At which pressure does the volume per atom of Si2GeSn (P3m1) come to 24.3 Å³, within 0.1 Å³? Calculations with PBE, performed in CP2K 2026.2, are used to answer this. Only the following settings can be evaluated: 0, 1, 2 and 4 GPa.

At 0 GPa, the initial run gives 25.1 Å³. With the result too high, the next setting is chosen on the side indicated by physics: pressure lowers the volume per atom. The run at 1 GPa returns 24.7 Å³. A linear estimate from the last two runs places the target near 2.0 GPa. The run is therefore made at 2 GPa, the closest available setting, and gives 24.3 Å³. This meets the tolerance, and the search is complete after three runs.